### Choosing the share of In replaced by Sc to tune the lattice parameter a of GaIn3O6 (R3)

We searched for the share of In replaced by Sc that brings the lattice parameter a of GaIn3O6 (R3) to 5.283 Å within 0.008 Å, using MACE-MPA-0 in MACE 0.3.16. No setting other than 0, 33.3, 66.7 and 100 % can be run.

A first calculation at 33.3 % yields 5.384 Å. Since the value is too high and one run leaves the direction open, we test 66.7 % and get 5.338 Å. Continuing in the same direction to 100 % gives 5.283 Å, since the last step was not enough. The target, 5.283 Å, is met within tolerance, and the search ends.